Here the target is a density of 9.719 g/cm³ for LaHg (CsCl type), within 0.009 g/cm³, and the quantity we vary is the biaxial strain in the (001) plane. Calculations are done with PBEsol in CP2K 2026.2. Keep in mind that calculations are available only at -1.5, 0, +1.5 and +3 %, so the answer has to be one of these settings.

The first run, at -1.5 %, gives 9.861 g/cm³. So far the result is too high. Recall that stretching a crystal usually lowers its density. Following that, we try 0 % next and obtain 9.788 g/cm³. The linear estimate through the last two runs is about +1.4 %. At +1.5 %, the nearest setting available, the result is 9.724 g/cm³. The target is met within the tolerance, and the search is complete.

The table below lists all runs described above, in the order in which they were made.

```
strain (%)	density (g/cm³)
-1.5	9.861
0	9.788
1.5	9.724
```